### Finding the pressure for a set minimum direct gap in Ga3AlN4 (P3m1)

Runs with PBEsol in VASP 6.6.1 determine the pressure at which Ga3AlN4 (P3m1) has a minimum direct gap of 2.90 eV, within 0.03 eV. Runs are possible at 0, 5, 10 and 20 GPa only.

The initial setting is 0 GPa, and the result is 2.31 eV. The first result, from a setting at the end of the range, lies below the target. The remaining settings all lie on one side, and the search picks 10 GPa from them. This run returns 2.62 eV.

A linear estimate from the last two runs puts the target near 19.0 GPa. The run at 20 GPa, the closest setting available, gives 2.89 eV. With this result inside the tolerance, the search concludes after three runs.